Among 13 crystals that contain antimony, I looked for one with a density of 3.474 g/cm³, give or take 0.300 g/cm³. Each candidate was calculated separately with PBEsol in VASP. Here are the candidates with their known mean atomic mass:

```
candidate              mean atomic mass (u)
Al6SbAs4P (Cm)                        51.19
Al2GaSbAs2 (Imm2)                     65.88
Ir7Sb (Fm-3m)                        183.41
Ta3SbS10 (P4mm)                       70.37
K2TiSb2S6 (P-3)                       51.09
Ga7Sb3P4 (R3m)                        69.80
Li2InSbSe4 (I-4m2)                    70.79
Mg2Ge2SbAs2P (C2)                     62.06
MgAuSb (half-Heusler)                114.35
In3CuSb2Se2 (P-4m2)                  101.18
Ga3Sb4As2P5 (R3m)                     71.49
Pb5Sb (R32)                          192.96
FeSbO3 (P4mm)                         45.12
```

Earlier results for crystals that contain antimony show that a higher mean atomic mass mostly goes with a higher density, so that's a useful guide for picking the next candidate.

First up: MgAuSb, with a density of 8.487 g/cm³. Too high. Moving to a lower mean atomic mass, the next candidate is Al2GaSbAs2 (65.88 u), which gives 4.417 g/cm³. From the last two results, a linear estimate gives a mean atomic mass of about 54.65 u. Of the remaining crystals, Al6SbAs4P is nearest with 51.19 u. Its result is 3.626 g/cm³. This one meets the target of 3.474 g/cm³, so the search ends here after three runs.